This section determines the biaxial strain in the (0001) plane for which the volume per atom of Ru (hcp) is 14.23 Å³ within 0.03 Å³. All runs use MACE-MPA-0 in MACE. Runs are available at 0, +1, +2 and +3 % and at no intermediate or further settings.

The run at 0 % is the first and gives 13.86 Å³.

So far the result is too low. From physics, stretching a crystal usually gives it more volume. Accordingly, +1 % was run next, and it gave 14.06 Å³.

A straight line through the last two runs reaches the target at about +1.8 %. The nearest available setting is +2 %, which gives 14.25 Å³.

Since this is close enough to 14.23 Å³, the search is complete.